Matching a target Sommerfeld coefficient among crystals that contain selenium

This search uses PBEsol+DMFT in w2dynamics to calculate the Sommerfeld coefficient of 17 crystals that contain selenium, one at a time, until one comes to 1.28 mJ/(K²·mol of atoms) within 0.10 mJ/(K²·mol of atoms). Before these calculations, the crystal structures were relaxed with PBEsol. The calculations assume a paramagnet at 600 K. The table below shows each candidate's quasiparticle mass enhancement, as found in earlier calculations.

| candidate | structure | mass enhancement |
|---|---|---|
| BaTiSe3 | P4mm | 1.05 |
| PdPt3Se8 | R-3 | 1.01 |
| PdPtSe4 | P2_1/c | 1.03 |
| Fe2Se2S | C2 | 1.43 |
| Ba2NiPtSe6 | P-3m1 | 1.08 |
| TaVSe5 | P-1 | 1.64 |
| NiSe | NiAs type | 1.47 |
| Fe2Se3 | R-3c | 1.45 |
| Fe4Se3S3 | R32 | 1.48 |
| Nb2Se5 | C2/m | 1.03 |
| Fe4SeS5 | C2 | 1.36 |
| FeRh2Se4 | P-1 | 2.60 |
| NiAg2GeSe4 | Pmn2_1 | 1.60 |
| TiSe | NiAs type | 1.29 |
| PdSe2 | Pa-3 | 1.09 |
| BaNiSe3 | P6_3/mmc | 1.14 |
| NiSe2 | Pa-3 | 1.32 |

Previous results for crystals that contain selenium point to a simple pattern. Where the quasiparticle mass enhancement is larger, the Sommerfeld coefficient is mostly larger as well, and the search follows that.

The first candidate is Fe4SeS5, with a Sommerfeld coefficient of 0.99 mJ/(K²·mol of atoms).

The result is below the target. Moving to a larger quasiparticle mass enhancement, we try NiSe (1.47), which gives 2.29 mJ/(K²·mol of atoms).

Using a linear estimate, a quasiparticle mass enhancement of about 1.38 should hit the target. The best match left is Fe2Se2S, with 1.43, and its result is 1.34 mJ/(K²·mol of atoms).

That is a match, which ends the search after three runs.